Calculations with LDA in Elk determine the pressure at which the band gap of Au2S (Pn-3m) comes to 1.92 eV, within 0.01 eV. The structures used here are those relaxed with PBEsol. Settings other than 0, 1.5, 3 and 6 GPa are not available.

The first run, at 0 GPa, gives 2.00 eV.
With the first run at an extreme setting giving too high a value, the search can continue on one side only. It continues with 1.5 GPa, which gives 1.92 eV.
This meets the target within the tolerance, and no further runs are needed.